Searching over the biaxial strain in the (010) plane for a target density in KAg3Se2 (C2/m)

At what biaxial strain in the (010) plane does the density of KAg3Se2 (C2/m) reach 5.56 g/cm³, to within 0.02 g/cm³? We answer this with calculations using PBE in VASP. Calculations are possible at -1.5, 0, +1.5 and +3 %, but not at any setting in between.

The first run, at 0 %, gives 5.79 g/cm³.

The value so far is too high. Since stretching a crystal usually lowers its density, the next setting should be +3 %, which gives 5.56 g/cm³.

That is within the tolerance, so the search finishes after two runs.